### Biaxial strain in the (001) plane required for a given strain normal to the plane of SrCu2Sb2 (P4/nmm)

This search looks for the biaxial strain in the (001) plane that gives SrCu2Sb2 (P4/nmm) a strain normal to the plane of 1.0 %, allowing 0.1 %. All runs are done in VASP with r2SCAN. For this search, runs are limited to -1, -0.5, +0.5 and +1 %.

Starting point: +0.5 %, with a result of -0.5 %.
With the result too low, the search turns to the side indicated by physics: a crystal that is stretched in a plane usually gets thinner across it. Accordingly, -1 % is run next and returns 1.0 %.
That lies within the tolerance, so no further run is needed. Total: two runs.